### Screening of crystals of space group Pnma for a target longitudinal speed of sound

The longitudinal speed of sound of 12 crystals of space group Pnma is computed candidate by candidate at the MACE-MPA-0 level in MACE 0.3.16 until a value of 6.2 km/s within 0.2 km/s is obtained.

For every candidate, the mean atomic mass is already available and is listed below.

<table>
<tr><th>candidate</th><th>mean atomic mass (u)</th></tr>
<tr><td>SrH2</td><td>30</td></tr>
<tr><td>TiTaSi</td><td>86</td></tr>
<tr><td>Sc2O3</td><td>28</td></tr>
<tr><td>ZnSiO3</td><td>28</td></tr>
<tr><td>TlAgTe</td><td>147</td></tr>
<tr><td>ZrTaSi</td><td>100</td></tr>
<tr><td>Fe3C2</td><td>38</td></tr>
<tr><td>CuBiTe2</td><td>132</td></tr>
<tr><td>HfTaSi</td><td>129</td></tr>
<tr><td>CsBaBr3</td><td>102</td></tr>
<tr><td>Ba2CdO3</td><td>73</td></tr>
<tr><td>CuBiO2</td><td>76</td></tr>
</table>

The choice of candidates is guided by earlier results for crystals of space group Pnma, in which those with a higher mean atomic mass mostly show a lower longitudinal speed of sound.

For Ba2CdO3, chosen as the starting candidate, the longitudinal speed of sound is found to be 4.2 km/s. The result lies below the target, and the next candidate is therefore Sc2O3, whose mean atomic mass is lower at 28 u. A value of 7.2 km/s is obtained. From a straight line through the two most recent results, a mean atomic mass of about 43 u is expected to meet the target. Fe3C2 (38 u) comes closest among those left and gives 6.1 km/s. With this value, the target of 6.2 km/s is reached, and this crystal was taken as the answer after three runs.